Which of 12 crystals that contain indium has a mean nearest-neighbour distance of 2.0689 Å, within 0.0300 Å, is determined by calculating the mean nearest-neighbour distance for one candidate at a time with MACE-MPA-0 in MACE.

The mean atomic mass is already known for each candidate and is listed below.

```
candidate     structure  mean atomic mass (u)
In2Ni2SnSb        P-4m2                 97.92
InGeBiSe4         I-4m2                101.76
InCuSnO4           Imma                 51.58
In6As3P2N          P3m1                 82.47
Sc5InN6            Cmmm                 35.30
La2TiInO6        P4/mmm                 53.65
Ga3InAs2N2           Pm                 62.73
Ga2In2SbP3           Cm                 72.97
ZnIn2            I4/mcm                 98.34
AlIn5N6              Cm                 57.09
Al2In4Sb2PN3         Pm                 69.15
Sc2InCu3O6         C2/m                 40.95
```

For crystals that contain indium, earlier results indicate that the mean nearest-neighbour distance is mostly larger where the mean atomic mass is higher. Candidates are chosen accordingly.

1. For In6As3P2N, the first candidate, a mean nearest-neighbour distance of 2.5145 Å is obtained.
2. A lower mean atomic mass is sought because the last value is too high. The candidate InCuSnO4 (51.58 u) is taken and gives 2.0749 Å.

The target of 2.0689 Å is met, so this is the crystal that was looked for.